For ZnBeO2 (P3m1), the aim is to locate the thickness of a film with (11-20) faces at which the ionisation energy equals 5.958 eV within 0.010 eV. The runs below were done with PBE in Quantum ESPRESSO. For this question the available runs cover 4.5, 5.9, 7.4 and 8.9 Å only.

The first run, at 7.4 Å, gives 6.005 eV. The result is above what is sought. To learn which way the setting should change, a second calculation is done at 8.9 Å, which gives 5.955 eV. The value is close enough to the target of 5.958 eV, which ends the search after two runs.